The aim is to establish, by PBEsol calculations in VASP 6.6.1, the biaxial strain in the (10-10) plane at which the density of Zn3HgS4 (P3m1) equals 5.21 g/cm³ to within 0.01 g/cm³. Calculations can only be run at the following settings: -2, -1, 0, +1 and +2 %.

A first calculation at 0 % yields 5.27 g/cm³. The value so far is too high. Since stretching a crystal usually lowers its density, the next setting is +2 %, on the side this indicates. It gives 5.16 g/cm³. A straight line through the last two runs suggests +1.1 %. The nearest setting that can be used is +1 %, giving 5.22 g/cm³. The result is within tolerance of the target of 5.21 g/cm³, and the search closes here.